## Selecting a candidate by ionisation energy from films with (001) faces

Target: an ionisation energy of 6.842 eV, within 0.080 eV, among 17 films with (001) faces. Each candidate is calculated in turn with PBEsol in VASP. The table below lists the mean nearest-neighbour distance of each candidate, taken from earlier calculations.

| candidate | crystal structure | film | mean nearest-neighbour distance (Å) |
|---|---|---|---|
| ScTaO4(001) | P2/c | 7.7 Å | 1.9243 |
| LiGaO2(001) | P4_12_12 | 4.8 Å | 1.8227 |
| YWN3(001) | C2/c | 5.8 Å | 1.9363 |
| KI(001) | rock salt | 14.0 Å | 3.4855 |
| BaSrPdO3(001) | – | 13 Å, Ba at the surface | 2.1984 |
| TaInO4(001) | P2/c | 7.8 Å | 1.9356 |
| RbBr(001) | rock salt | 6.8 Å | 3.3733 |
| SnF2(001) | P4_12_12 | 8.2 Å | 2.0867 |
| GaN(001) | rock salt | 12.7 Å | 2.0948 |
| PdSbSe(001) | P2_13 | 6.3 Å | 2.5641 |
| TaAlO4(001) | P2/c | 4.9 Å | 1.8331 |
| MgHf2O5(001) | Cmcm | 15.5 Å | 1.9723 |
| BaCeO3(001) | Pnma | 6.2 Å | 2.2290 |
| MgGeO2(001) | Pnma | 15.1 Å | 1.8998 |
| BiPO4(001) | Cmcm | 14.4 Å | 1.6783 |
| Zn3Hg2F10(001) | – | 8 Å, Hg at the surface | 1.9915 |
| PtS2(001) | Pnnm | 3.7 Å | 2.1407 |

Within films with (001) faces, the mean nearest-neighbour distance and the ionisation energy have tended to move in opposite directions: those with a larger mean nearest-neighbour distance mostly have a lower ionisation energy. This informs the choice. First up is BiPO4(001), at 7.272 eV. Next, TaAlO4(001), picked for its larger mean nearest-neighbour distance of 1.8331 Å because the last value was too high. It returns 6.807 eV. This is the crystal the search was looking for, so it ends here.